The search ran over 13 crystals of space group R3m, looking for a transverse speed of sound of 1.91 km/s within 0.10 km/s. Candidates were calculated one after another with PET-MAD-S 1.6 in UPET 0.3.1.

The table below gave the mean atomic mass of each candidate, known before the search started.

| candidate | mean atomic mass (u) |
|---|---|
| ZrGe2N4 | 42 |
| ZnSiBi2 | 128 |
| Zr4HfCN4 | 61 |
| GaInSe2 | 86 |
| ZnAlInS4 | 48 |
| ZnHg3Te3Se | 141 |
| Mg3ZnTe3Se | 75 |
| CsKICl | 84 |
| AlGa4N5 | 38 |
| B4SbAs2P | 43 |
| NbVSiC | 46 |
| MgPbTeSe | 110 |
| Hg2PBr | 128 |

Among crystals of space group R3m, earlier results showed a higher mean atomic mass mostly going with a lower transverse speed of sound, and that guided which candidate we picked.

We started with GaInSe2, which gave 1.68 km/s. That was too low, so the next crystal had a lower mean atomic mass. It was CsKICl, with 84 u, and it gave 1.45 km/s. For CsKICl the value went the wrong way, which showed that mean atomic mass did not tell the whole story. The search continued. To bring the value up, the next pick had a lower mean atomic mass. It was Mg3ZnTe3Se, whose mean atomic mass was 75 u, and the result was 1.92 km/s. That matched 1.91 km/s, which made this the crystal we had been after.